## Search for a target longitudinal speed of sound among crystals that contain magnesium

Which of 9 crystals that contain magnesium has a longitudinal speed of sound of 5.63 km/s, within 0.07 km/s? Candidates are calculated one at a time with SevenNet-0 in SevenNet 0.13.0.

For each candidate, the mean nearest-neighbour distance is already known from earlier calculations and is shown in the table.

| candidate | mean nearest-neighbour distance (Å) |
|---|---|
| Mg2SnF6 (P-62m) | 2.075 |
| Mg3Zn3Cd2O8 (Cm) | 2.019 |
| Li2MgSnSe2S2 (Pc) | 2.471 |
| Mg2ZnCd3Se6 (P2/m) | 2.643 |
| Mg2Sb2O7 (C2/m) | 1.937 |
| CaMgNi4O8 (I-4) | 1.942 |
| Mg2SiGeSe6 (R3) | 2.526 |
| Mg4ZnO5 (R-3m) | 2.130 |
| Ca3MgSe4 (Pm-3m) | 2.929 |

For crystals that contain magnesium, earlier results indicate that the longitudinal speed of sound is mostly lower when the mean nearest-neighbour distance is larger. This rule guided the next choice.

1. The search begins with Mg2ZnCd3Se6, which gives 3.15 km/s.
2. The result is too low, so a crystal with a smaller mean nearest-neighbour distance is chosen next: Mg3Zn3Cd2O8, with 2.019 Å. It gives 5.65 km/s.

The result matches the target of 5.63 km/s, so this is the crystal sought. The search took two runs.